### CoBC (P-6m2) and pressure: a step-by-step search for a wanted volume per atom

Our question is at what pressure the volume per atom of CoBC (P-6m2) reaches 7.689 Å³, allowing a tolerance of 0.010 Å³. To answer it, we run calculations with PBE in GPAW 26.7.0. Only 0, 1.5, 3 and 6 GPa are available as settings for the runs, and any answer must be chosen from among them.

The first run is made at 0 GPa and gives a value of 7.778 Å³. With a value that is too high, we can use what physics tells us to pick the next setting. In this case pressure lowers the volume per atom, which points toward 1.5 GPa, and that setting gives 7.720 Å³. If we draw a straight line through the two most recent results, it meets the target near 2.3 GPa. We therefore run at 3 GPa, the closest available setting, and get 7.665 Å³. Since 1.5 GPa and 3 GPa are neighbours and the target 7.689 Å³ lies between their results, there is nothing left to try, and neither result is close enough. The best we can offer is 3 GPa, with 7.665 Å³. A straight line through the two results reaches the target at roughly 2.3 GPa.